Calculations with SevenNet-l3i5 in SevenNet 0.13.0 are used to find, among 11 crystals that contain arsenic, one with a maximum zone-centre phonon frequency without LO shift of 333.5 cm⁻¹ within 30.0 cm⁻¹. Each calculation treats a single candidate. From earlier calculations, the mean nearest-neighbour distance of the candidates is as follows.

| candidate | structure | mean nearest-neighbour distance (Å) |
|---|---|---|
| Ta2AsP | P-6m2 | 2.579 |
| CsSrFe4As4 | C2/m | 2.526 |
| VCuAsO6 | Cc | 1.743 |
| Al5Sb4As | R3m | 2.637 |
| ScAlAs2 | P4/mmm | 2.701 |
| Al4As3P | Pmm2 | 2.429 |
| Li2NbAsO6 | R3 | 1.925 |
| LaAs3O9 | C222_1 | 1.755 |
| In2SbAs | P3m1 | 2.728 |
| SiGeAs2O | Cc | 2.001 |
| GaInAsN | P3m1 | 2.164 |

The selection relies on a trend found earlier for crystals that contain arsenic: a larger mean nearest-neighbour distance mostly accompanies a lower maximum zone-centre phonon frequency without LO shift.

Starting with ScAlAs2, one obtains 240.6 cm⁻¹.

Being below the target, the result points to a crystal with a smaller mean nearest-neighbour distance. For Ta2AsP, with 2.579 Å, the calculation gives 341.9 cm⁻¹.

This is the crystal that was looked for, and the search stops here.